The question is which strain along the line at right angles to a shortest lattice vector under uniaxial stress brings the minimum direct gap of GaS (single layer) to 2.74 eV within 0.01 eV. It is answered by runs with WC in FLEUR. The structures were not relaxed with the method used here. They were relaxed with PBEsol first. Runs are possible only at -1.5, -0.75, 0, +0.75 and +1.5 %.

The search starts at 0 %. The result is 2.81 eV. This is too high. One run does not show which way to go, so a second run follows at +1.5 %. It gives 2.66 eV.

Joined by a straight line, the last two runs reach the target at about +0.70 %. So the next run is at +0.75 %, the nearest setting available. It gives 2.74 eV. This matches the target of 2.74 eV within the tolerance. The search stops here.